Which of 8 crystals that contain lead reaches a volume per atom of 14.48 Å³, to within 0.90 Å³? Candidates are calculated in turn with PBE+D3 in CP2K 2026.2.

The mean atomic mass of each candidate is already known and listed below.

| candidate | structure | mean atomic mass (u) |
|---|---|---|
| CsPbCl3 | cubic perovskite | 89.3 |
| PbO2 | rutile | 79.7 |
| Al2GePbI2 | P3m1 | 97.9 |
| HgPbTe2 | R3m | 165.7 |
| Sn2PbC3 | P3m1 | 80.1 |
| SrSn2PbO6 | I-42m | 62.8 |
| PbBi | WC type | 208.1 |
| CdPbS2 | R-3m | 95.9 |

The choice is guided by earlier results for crystals that contain lead: in these, a higher mean atomic mass mostly comes with a larger volume per atom. The search opens with HgPbTe2, at 38.52 Å³. A value that is too high calls for a lower mean atomic mass, so SrSn2PbO6, whose mean atomic mass is 62.8 u, is calculated next, giving 14.02 Å³. This crystal meets the target of 14.48 Å³, so the search ends after two runs.